The task is to pick from 13 films with (001) faces one whose surface energy is 0.843 J/m², to within 0.080 J/m². I run PET-OMat-S calculations in UPET for one candidate after another. The table below shows the mean nearest-neighbour distance for every candidate, taken from earlier calculations.

```
candidate      crystal structure    film  mean nearest-neighbour distance (Å)
MnAlGe(001)               P4/nmm  11.7 Å                                2.582
TiSi2(001)                  Fddd   8.6 Å                                2.511
Pd(001)                      fcc  13.7 Å                                2.778
Ta(001)                      bcc  14.8 Å                                2.816
Ni(001)                      fcc  10.6 Å                                2.453
TiMo2Si6(001)               C222  13.0 Å                                2.507
HfTiSi4(001)                P2/c   9.0 Å                                2.531
ZrGe(001)              rock salt  10.8 Å                                2.699
BaSi(001)                   Cmcm  10.2 Å                                2.880
AlCo(001)                  P2_13   6.8 Å                                2.330
Cr3S4(001)                  C2/m  16.2 Å                                2.307
Na4SnS4(001)             P-42_1c  13.9 Å                                2.597
Ta2VC3(001)                 Immm  18.6 Å                                2.158
```

Among films with (001) faces, a larger mean nearest-neighbour distance has mostly gone with a lower surface energy in earlier results, and this guides my choice. My first choice is MnAlGe(001), which gives 1.108 J/m². To bring the value down I need a larger mean nearest-neighbour distance, so I calculate ZrGe(001) (2.699 Å) and find 0.886 J/m². With this I have found the crystal for the target of 0.843 J/m² after two runs.